Calculations with PBEsol+U in VASP are carried out on 12 crystals of two elements, one at a time, to find one with a minimum direct gap of 3.6 eV, within 0.1 eV. The mean atomic mass is already known for each candidate and is listed in the following table.

| candidate | structure | mean atomic mass (u) |
|---|---|---|
| SiO2 | Fd-3m | 20.03 |
| CdS | wurtzite | 72.23 |
| GeO2 | Fd-3m | 34.88 |
| CuI | zinc blende | 95.22 |
| SnO2 | Fd-3m | 50.24 |
| TiO2 | Fd-3m | 26.62 |
| SnO2 | P4_2/mnm | 50.24 |
| ZnO | wurtzite | 40.69 |
| AgCl | wurtzite | 71.66 |
| TiO2 | I4_1/amd | 26.62 |
| CuCl | wurtzite | 49.50 |
| MgS | wurtzite | 28.18 |

The selection of candidates is guided by earlier results for crystals of two elements, in which a higher mean atomic mass mostly goes with a smaller minimum direct gap.

The first candidate is CuI, whose minimum direct gap comes out as 1.9 eV.

Since the result falls short of the target, the next candidate should have a lower mean atomic mass. CdS, at 72.23 u, is selected and yields 1.1 eV.

The outcome for CdS runs against the rule of thumb, as it moves away from the target. The mean atomic mass is therefore not a complete guide, and further candidates are considered. As the result is too low, a candidate with a lower mean atomic mass is taken next. For TiO2 (Fd-3m) (26.62 u), the calculation gives 3.6 eV.

With this result the search is complete after three runs. The crystal matches 3.6 eV within the tolerance.